For NiPtSi2 (Pmc2_1), the volume per atom depends on the biaxial strain in the (001) plane. Runs with PBE in VASP find the biaxial strain in the (001) plane that gives 13.641 Å³, within 0.020 Å³. Only the settings -2.25, -1.5, -0.75 and 0 % can be computed.

The search starts at -2.25 %. The result is 13.441 Å³. The value is too low. We know that stretching a crystal usually gives it more volume. So we move to -1.5 %. The result is 13.534 Å³. A straight line through the last two runs reaches the target at about -0.64 %. The nearest available setting is -0.75 %. It gives 13.642 Å³. The target 13.641 Å³ is met within the tolerance. The search ends here.

Each run described above appears in the table, in the order in which it was made.

| strain (%) | volume per atom (Å³) |
|---|---|
| -2.25 | 13.441 |
| -1.5 | 13.534 |
| -0.75 | 13.642 |